Choosing the pressure for a set Fermi velocity in NaBi (P4/mmm)

At which pressure does the Fermi velocity of NaBi (P4/mmm) reach 11.69 ×10⁵ m/s, within 0.02 ×10⁵ m/s? Calculations with r2SCAN in GPAW answer this. Results can be obtained at 0, 0.5, 1 and 1.5 GPa only.

At 0 GPa, the first calculation gives 11.39 ×10⁵ m/s. The first run used a setting at one end of the range. Its value was too low. Only settings on one side remain. The next run uses 1 GPa. It gives 11.69 ×10⁵ m/s. This is within the tolerance. The search ends.